## Which strain along [010] under uniaxial stress gives GeC (Cm) the density we want?

The task is to find the strain along [010] under uniaxial stress at which GeC (Cm) has a density of 5.39 g/cm³, within 0.01 g/cm³. I use PBE in CP2K for the calculations. I can only run the calculations at -1.2, 0, +1.2 and +2.4 %, so the answer must be picked from these settings.

At 0 %, the first result is 5.49 g/cm³. The value so far is too high. Since stretching a crystal usually lowers its density, I know which side to search on, and I try +2.4 % next. It gives 5.39 g/cm³. The result lies within the tolerance, so I am done after two runs.